Search over strain along [001] under uniaxial stress for a target minimum direct gap of SnO2 (rutile)

For SnO2 (rutile), I searched for the strain along [001] under uniaxial stress that brings the minimum direct gap to 1.13 eV ± 0.01 eV. All runs used PBE in FLEUR. The crystal structures were relaxed beforehand with PBEsol. The available settings are limited to -0.8, 0, +0.8 and +1.6 %, and I have no runs at any other value.

Starting point: 0 %, result 1.07 eV. With the value too low and only one run done, I chose +1.6 % as a probe. It gave 0.96 eV.

From a straight line through the last two runs I expected the target near −0.87 %. The run at −0.8 %, the nearest setting, gave 1.13 eV. The result lies within the tolerance of the target, so no further runs are needed.